### Selecting a crystal by its change in volume per atom from among lead-doped crystals

We search 14 lead-doped crystals for one whose change in volume per atom equals 1.650 % within 0.100 %. Each candidate requires a calculation with r2SCAN, carried out in the unnamed plane-wave code.

The table below lists the distance to the site's neighbours of every candidate, taken from earlier calculations.

```
candidate    crystal structure                                                               defect  mean distance to neighbours (Å)
PtIrMo6                   Pm-3                                           Pb-doped, cell of 32 atoms                           2.8568
Sr6TaO8                  Fm-3m                                           Pb-doped, cell of 30 atoms                           2.8002
TiTaAl2                   C2/m                                           Pb-doped, cell of 36 atoms                           2.9245
HfTi5N6                   C2/m                                           Pb-doped, cell of 36 atoms                           2.3515
Mg2C              antifluorite                                           Pb-doped, cell of 48 atoms                           2.6029
InRh                 CsCl type                                           Pb-doped, cell of 32 atoms                           2.7823
GaAgO2                  Pna2_1                                           Pb-doped, cell of 32 atoms                           2.1577
Zn2Sn2Sb3As                 C2                                           Pb-doped, cell of 32 atoms                           2.8578
AlAgSe2             I2_12_12_1  Pb-doped, −1.5% biaxial strain in the (100) plane, cell of 32 atoms                           2.9211
InAs                 rock salt                                           Pb-doped, cell of 32 atoms                           2.9505
ScAlInN3                 P-3m1                                           Pb-doped, cell of 48 atoms                           2.3559
Cs3Sb2Br9                P-3m1                                           Pb-doped, cell of 28 atoms                           2.9300
CuSn2Sb3                    Cc                                           Pb-doped, cell of 36 atoms                           2.9360
GeNi2O4                 spinel                                           Pb-doped, cell of 28 atoms                           2.0752
```

For lead-doped crystals, earlier results indicate that a larger distance to the site's neighbours mostly goes with a smaller change in volume per atom, and the choice of candidates is guided by this.

Starting with Pb-doped Mg2C, the change in volume per atom is found to be 2.865 %. The result exceeds the target. The next candidate therefore has a larger distance to the site's neighbours: Pb-doped Zn2Sn2Sb3As (2.8578 Å), which gives 0.710 %. A straight line through the last two results puts the target at a distance to the site's neighbours of about 2.7466 Å. Of the remaining candidates, Pb-doped InRh comes nearest (2.7823 Å), and it gives 0.741 %. The search is therefore concluded without a crystal that meets the target of 1.650 %. On the evidence collected and by the search rule, the distance to the site's neighbours of the wanted crystal should lie between 2.6029 Å and 2.7823 Å. No candidate that has not yet been computed lies in this range. Of the crystals examined, Pb-doped InRh came closest, with 0.741 %.